Which of 9 crystals of two elements has an exciton binding energy of 2.157 eV, within 0.100 eV? I calculate the exciton binding energy with HSE06+BSE in VASP, one candidate at a time. All structures come from an earlier relaxation with HSE06+D3. From earlier calculations, I already have the energy of the first bright exciton for every candidate:

<table>
<tr><th>candidate</th><th>structure</th><th>first bright exciton (eV)</th></tr>
<tr><td>AlS</td><td>P6_3/mmc</td><td>2.801</td></tr>
<tr><td>CS14</td><td>R-3m</td><td>2.805</td></tr>
<tr><td>CS2</td><td>Pbcn</td><td>3.263</td></tr>
<tr><td>H4C5</td><td>P2_1/c</td><td>3.146</td></tr>
<tr><td>HfS2</td><td>CdI2 type</td><td>2.494</td></tr>
<tr><td>ZrS2</td><td>CdI2 type</td><td>2.238</td></tr>
<tr><td>SeC</td><td>Pnma</td><td>3.346</td></tr>
<tr><td>GeF4</td><td>C2/c</td><td>5.085</td></tr>
<tr><td>CS2</td><td>Pnma</td><td>3.428</td></tr>
</table>

I chose candidates with this in mind: among crystals of two elements, earlier results show that the exciton binding energy is mostly larger where the energy of the first bright exciton is higher.

I start with ZrS2, whose exciton binding energy comes out at 0.257 eV. Too low, so next comes CS2 (Pnma) with a higher energy of the first bright exciton of 3.428 eV, giving 3.050 eV. The last two results, joined by a straight line, suggest an energy of the first bright exciton of about 3.048 eV. I take H4C5 (3.146 eV) as the nearest candidate left and get 1.352 eV. A linear estimate gives an energy of the first bright exciton of about 3.280 eV. The nearest remaining candidate is CS2 (Pbcn) with 3.263 eV, and its result is 2.845 eV. I am ending the search without a match. From the results so far and the rule that guided the search, the crystal I want should have an energy of the first bright exciton between 3.146 eV and 3.263 eV, but none of the untried candidates falls in that range. The closest result was that of CS2 (Pbcn), at 2.845 eV.